Among 15 crystals of space group Pmc2_1 that contain silicon, the search looks for a volume per atom of 16.424 Å³, within 0.200 Å³. Each candidate receives its own calculation with PBEsol in CP2K. The table below gives the known mean atomic mass for all candidates.

```
candidate,mean atomic mass (u)
NiPtSi2,77.49
TiWSi2,71.97
PdIrSi2,88.70
Pd2SiGe,78.39
NiIrSi2,76.77
ZrTa3Si2,115.04
PdPtSi2,89.42
HgSiH2O4,36.84
CoPdSi2,55.38
Pd4SiGe,87.73
Ni2SiGe,54.53
Ni4SiGe,55.91
Pt4SiGe,146.84
CoNiSi2,43.45
ZrHfMo2Si2,86.30
```

For crystals of space group Pmc2_1 that contain silicon, earlier results link a higher mean atomic mass to a larger volume per atom in most cases. The choice of the next candidate follows this trend.

A calculation for Ni2SiGe, the first candidate, gives a volume per atom of 12.721 Å³.

That is too low, so the next candidate has a higher mean atomic mass: PdPtSi2, with a mean atomic mass of 89.42 u. It gives 14.849 Å³.

A linear estimate from the last two results places the target near a mean atomic mass of 115.24 u. The closest candidate left is ZrTa3Si2, at 115.04 u, which yields 16.605 Å³.

The search ends with ZrTa3Si2, which gives 16.605 Å³ and so meets the target of 16.424 Å³. It took three runs.